# ZrNCl (R-3m): adjusting pressure to reach a wanted volume per atom

The question is at which pressure the volume per atom of ZrNCl (R-3m) reaches 16.92 Å³, to within 0.07 Å³. We answer it by calculation with optB88-vdW in CP2K. We should keep in mind that runs can only be made at the following settings: 0, 1.5, 3, 4.5 and 6 GPa.

A first run at 0 GPa yields 17.36 Å³.
The value so far is too high. Since pressure lowers the volume per atom, the next setting should lie on the side this indicates, and so we take 3 GPa, which gives 16.53 Å³.
The straight line through the two most recent results crosses the target close to 1.6 GPa. So we run at 1.5 GPa, the nearest setting, and get 16.88 Å³.
The value at 1.5 GPa, 16.88 Å³, meets the target of 16.92 Å³, so we stop after three runs.